### Band gap of crystals of space group P1 that contain oxygen: search for a target value

Target: a band gap of 6.3 eV, within 0.2 eV. Candidates: 17 crystals of space group P1 that contain oxygen. Method: HSE06 in VASP 6.6.1, one candidate per run. All calculations used geometries relaxed beforehand with PBEsol. Known values of the mean atomic mass for all candidates are given in the following table.

| candidate | mean atomic mass (u) |
|---|---|
| Si3GeAs4O2 | 48.9 |
| Na2CaZrO4 | 30.2 |
| SiGe3As4O2 | 57.8 |
| ScAlGa4In2O12 | 38.6 |
| La8SeS7O4 | 73.9 |
| K2Li8TaNbO10 | 25.8 |
| ZrTi2Si3O12 | 25.7 |
| Sc2TaNbO8 | 41.0 |
| ZrTiSi2O8 | 26.9 |
| ZrHf2TiO8 | 52.0 |
| HfSiGeO6 | 41.7 |
| Na8TiSiO8 | 21.5 |
| SiGe2SnO8 | 35.0 |
| Si2AsP3O14 | 22.4 |
| Na3LiB4O8 | 15.4 |
| Ba3GeSnB6O16 | 34.2 |
| Si3GeN4O2 | 24.5 |

Among crystals of space group P1 that contain oxygen, a higher mean atomic mass has mostly been found together with a smaller band gap in earlier results. This trend is used to select candidates. ZrHf2TiO8 is calculated first and gives 4.5 eV. Below target. Next is SiGe2SnO8, with a lower mean atomic mass (35.0 u). Result: 5.2 eV. The result falls short of the target. The next candidate has a lower mean atomic mass: Si3GeN4O2 (24.5 u), which gives 5.9 eV. Fitting a straight line to the last two points, the target corresponds to a mean atomic mass near 18.5 u. Na8TiSiO8, at 21.5 u, is the nearest candidate left and yields 4.9 eV. Na8TiSiO8 moved the result away from the target. The mean atomic mass is evidently an incomplete guide, and the search continues. Since the value is below the target, Na3LiB4O8 is chosen next for its lower mean atomic mass of 15.4 u. It yields 6.1 eV. The result matches the target, which identifies this crystal as the one sought and ends the search.